The task is to find, among 11 crystals that contain gold, a crystal whose transverse speed of sound is 1.908 km/s, allowing a deviation of 0.040 km/s. We calculate the candidates one after another with PET-OMat-S in UPET.

We already know the mean atomic mass of all candidates. It is listed below.

| candidate | structure | mean atomic mass (u) |
|---|---|---|
| MnZn2Au | P4/mmm | 95.67 |
| Ag2AuPdSn2 | P4/nmm | 126.09 |
| AuRuGe2 | Pmn2_1 | 110.82 |
| ZnFeNiAu | Pmm2 | 94.22 |
| Ag2Au2Pt | P2/m | 160.95 |
| Al3InCu2Au2Te8 | C2 | 108.60 |
| AgAuSn2 | P-3m1 | 135.56 |
| LiAuI2 | R3m | 114.43 |
| AuAsO2 | R-3m | 75.97 |
| In8Co2AgAu | P422 | 111.77 |
| Zr5AuSn3 | P6_3/mcm | 112.14 |

It helps to know a trend seen in earlier results for crystals that contain gold: a higher mean atomic mass usually comes with a lower transverse speed of sound. We rely on this trend when picking candidates.

A first calculation is made for AgAuSn2. The result is 1.223 km/s.

This is too low, so we next choose a crystal with a lower mean atomic mass: Al3InCu2Au2Te8, whose mean atomic mass is 108.60 u. It gives 1.763 km/s.

Assuming a straight line through the two most recent points, the target should correspond to a mean atomic mass of about 101.36 u. We therefore calculate MnZn2Au, whose mean atomic mass of 95.67 u is closest, and obtain 1.882 km/s.

This completes the search: MnZn2Au reaches 1.882 km/s, which meets the target. It took three runs in all.